# A target minimum direct gap among crystals of space group Pmc2_1

Calculations with rev-vdW-DF2, run in VASP 6.6.1, are used here to find which of 11 crystals of space group Pmc2_1 has a minimum direct gap of 0.603 eV, within a tolerance of 0.060 eV, testing one candidate at a time. The starting point is the mean nearest-neighbour distance of each candidate, which earlier calculations have already supplied:

| candidate | mean nearest-neighbour distance (Å) |
|---|---|
| WSnO5 | 1.868 |
| PbSnS2 | 2.675 |
| ZrWO5 | 1.867 |
| TiWO5 | 1.804 |
| HfWO5 | 1.859 |
| Mo2Te3S | 2.571 |
| Sb4Se3S3 | 2.633 |
| GePbS2 | 2.510 |
| WO2F2 | 1.820 |
| WMoO6 | 1.788 |
| Ge4Te3Se | 2.736 |

Earlier results for crystals of space group Pmc2_1 show that those with a larger mean nearest-neighbour distance mostly have a smaller minimum direct gap. This trend guides the choice among the candidates.

For TiWO5, tried first, the minimum direct gap is 1.286 eV. To bring the value down toward the target, we take WSnO5, with a larger mean nearest-neighbour distance of 1.868 Å. Its result is 1.494 eV. The rule of thumb does not hold for WSnO5, whose result moved away from the target. Other things besides the mean nearest-neighbour distance matter, so the search continues. To bring the value down toward the target, we take GePbS2, with a larger mean nearest-neighbour distance of 2.510 Å. Its result is 1.250 eV. The result is above the target. Turning to a crystal with a larger mean nearest-neighbour distance, we pick Ge4Te3Se (2.736 Å) and get 0.605 eV. The target of 0.603 eV has now been reached closely enough, and this crystal ends the search after four runs.